The question for this part of the work was which of 9 crystals of space group P-4m2 reaches a maximum zone-centre phonon frequency without LO shift of 391 cm⁻¹, within 10 cm⁻¹. We answered it with r2SCAN calculations in the unnamed plane-wave code, one candidate after another. Previous calculations provide the volume per atom for all candidates, which are summarised in the table that follows.

```
candidate    volume per atom (Å³)
Al2GaInP4                   21.67
Ni2AsBr                     18.49
Si3C                        14.70
ZnSnSb2                     31.54
ZnSnP2                      22.57
ZnSnAs2                     25.25
ZnHgTeS                     27.03
Al3AuAs2Se2                 23.61
Ga4P3N                      17.71
```

Among crystals of space group P-4m2, a larger volume per atom has generally gone together with a lower maximum zone-centre phonon frequency without LO shift in earlier results, so the search was steered accordingly.

The search opened with ZnHgTeS, which gave 266 cm⁻¹.

This is too low, so we turned next to a crystal with a smaller volume per atom, namely Al2GaInP4, whose volume per atom is 21.67 Å³. It gave 462 cm⁻¹.

Drawing a straight line through the two most recent results points to a volume per atom of roughly 23.61 Å³. Among the candidates left, Al3AuAs2Se2 lies closest, at 23.61 Å³, and its calculation returned 396 cm⁻¹.

That matches the target of 391 cm⁻¹, and the search was complete.